I looked for the pressure at which the isotopically pure lattice thermal conductivity at 300 K of SiO2 (P3_221) reaches 10.31 W/(m K), within 0.50 W/(m K), by calculating it with PET-OMat-S in UPET 0.3.1. Only 0, 4, 8 and 12 GPa can be used as settings.

The first run, at 8 GPa, gives 12.63 W/(m K). The first result exceeds the target. To find out which way to go, I made a second run at 12 GPa and obtained 14.97 W/(m K). A linear estimate from the last two points gives about 4.0 GPa, so I chose the nearest available setting, 4 GPa. This yields 9.98 W/(m K). This is within the tolerance of the target, so I stopped the search here.